We want the strain along [111] under uniaxial stress at which the volume per atom of Al2Ir (antifluorite) comes to 16.658 Å³, give or take 0.010 Å³. Calculations with PBEsol in GPAW 26.7.0 should tell us. The choice is restricted to the settings we can actually run, which are -2, -1, 0, +1 and +2 %.

At 0 %, the first result is 16.705 Å³. So far the result is too high. We know that stretching a crystal usually gives it more volume, so that points to -2 % as the next setting. It gives 16.600 Å³.

The straight line through the two most recent runs hits the target around -0.9 %. At -1 %, the nearest available setting, we get 16.653 Å³. That result is within the tolerance, which wraps up the search after three runs.